**Candidates among crystals that contain chlorine for a specified maximum zone-centre phonon frequency without LO shift**

Using PBEsol in the unnamed code, I calculate the maximum zone-centre phonon frequency without LO shift of one candidate at a time, looking among 13 crystals that contain chlorine for a value of 253.6 cm⁻¹ within 8.0 cm⁻¹.

I start from the mean nearest-neighbour distances of the candidates, which earlier calculations provide:

```
candidate,structure,mean nearest-neighbour distance (Å)
Ca2NCl,R-3m,2.543
BaCl2,P-62m,3.108
Na3CrCl6,P-31c,2.467
PdPtCl4,Pc,2.290
MgCl2,Pnnm,2.479
Ca2ClF3,R3m,2.346
Ag5PS4Cl2,Amm2,2.321
Sr2ClF3,R3m,2.487
LiBiPCl,Pmn2_1,2.550
Bi2SeCl2O,P-4m2,2.828
Cs5RbCl6,P-3m1,3.410
CsCuBrCl2,Cmcm,2.665
Cs4GeSnCl12,R-3m,2.658
```

Earlier results for crystals that contain chlorine show that those with a larger mean nearest-neighbour distance mostly have a lower maximum zone-centre phonon frequency without LO shift. I use this to guide the choice. The search begins with Ag5PS4Cl2, with a maximum zone-centre phonon frequency without LO shift of 499.9 cm⁻¹. The result is above the target. Next is Cs5RbCl6, whose mean nearest-neighbour distance is larger at 3.410 Å. It gives 151.5 cm⁻¹. A straight line through the last two results puts the target at a mean nearest-neighbour distance of about 3.091 Å. Of those left, BaCl2 comes nearest (3.108 Å), and it gives 220.1 cm⁻¹. Fitting a straight line to the last two results gives a mean nearest-neighbour distance of about 2.961 Å. The nearest candidate left is Bi2SeCl2O, at 2.828 Å, which gives 248.6 cm⁻¹. This crystal fits the requirement. Search complete.